### Tuning the mean nearest-neighbour distance of MnCoNi5Pt (Pmmm) through the biaxial strain in the (001) plane

To find the biaxial strain in the (001) plane at which MnCoNi5Pt (Pmmm) attains a mean nearest-neighbour distance of 2.5013 Å, within 0.0010 Å, we performed a series of PET-OMat-S calculations with UPET. Since runs are possible only at -1.5, -1, -0.5 and 0 %, the answer is restricted to these values.

The first calculation, at -0.5 %, gives 2.5132 Å.

It is known that stretching a crystal usually moves its atoms apart. As the current result was too high, this pointed to -1 % as the next setting, and the run there gave 2.5009 Å.

This value lies within the tolerance, so the search was complete after two runs.